## Target lattice parameter a of Ag (bcc): search over the pressure

The pressure is varied until the lattice parameter a of Ag (bcc) lies within 0.0050 Å of 3.2351 Å. The lattice parameter a is obtained with MACE-MPA-0 in MACE. Only the settings 0, 2.5, 5, 7.5 and 10 GPa are available for calculation.

Run 1 is at 0 GPa and gives 3.3177 Å. The last result was too high. The relevant physical fact is that pressure usually shortens the lattice parameters. Accordingly, 5 GPa was chosen next. This run gave 3.2588 Å. A linear estimate from the last two runs places the target near 7.0 GPa. The run at 7.5 GPa, the nearest available setting, gives 3.2354 Å. The target is met within the tolerance. The search ends with this run.